# Finding a crystal with a given effective electron mass among crystals that contain indium

Using the unnamed code with r2SCAN, we calculate the effective electron mass of 9 crystals that contain indium one at a time, until one reaches 0.23 mₑ within 0.01 mₑ. Below, each candidate is listed with its band gap from earlier calculations.

<table>
<tr><th>candidate</th><th>structure</th><th>band gap (eV)</th></tr>
<tr><td>In5BN6</td><td>P31m</td><td>0.4</td></tr>
<tr><td>Cs2InAgBr6</td><td>Fm-3m</td><td>0.8</td></tr>
<tr><td>CsInMoS4</td><td>F-43m</td><td>1.0</td></tr>
<tr><td>LiInTe2</td><td>P3m1</td><td>0.7</td></tr>
<tr><td>ScIn5N6</td><td>P3m1</td><td>0.6</td></tr>
<tr><td>LaLuIn2O6</td><td>I-42m</td><td>2.9</td></tr>
<tr><td>AlGaIn4N6</td><td>Cm</td><td>0.8</td></tr>
<tr><td>YAlIn2O6</td><td>R3</td><td>3.2</td></tr>
<tr><td>ScAlIn2N4</td><td>P-42m</td><td>1.8</td></tr>
</table>

Among crystals that contain indium, a larger band gap has mostly gone with a larger effective electron mass in earlier results, and the search uses this as a guide.

For YAlIn2O6, the first candidate, the result is 0.33 mₑ.

Above target, so we choose a smaller band gap. LaLuIn2O6 (2.9 eV) gives 0.34 mₑ.

With LaLuIn2O6, the value moved away from the target despite the rule of thumb. Since band gap does not settle it alone, the search continues. With the result too high, we turn to ScAlIn2N4, which has a smaller band gap (1.8 eV). Result: 0.24 mₑ.

That matches the target of 0.23 mₑ, and the search among crystals stops here.